# How the pressure sets the minimum optical phonon frequency of Al3SbAsP (P3m1)

We set out to find which pressure gives Al3SbAsP (P3m1) a minimum optical phonon frequency of 52.1 cm⁻¹, within 0.5 cm⁻¹, by calculating with PET-MAD-S 1.6 in UPET 0.3.1. The calculations can only be run at a fixed set of settings, however: 0, 2, 4, 6 and 8 GPa.

A first calculation at 4 GPa comes out at 54.6 cm⁻¹. So far the value is too high, and with a single run there is no telling which direction helps. At 0 GPa, the second run gives 59.5 cm⁻¹. Drawing a straight line through the two most recent results puts the target near 6.0 GPa. We run at 6 GPa, the closest setting on offer, and get 52.1 cm⁻¹. That lies within the tolerance, and no further runs are needed.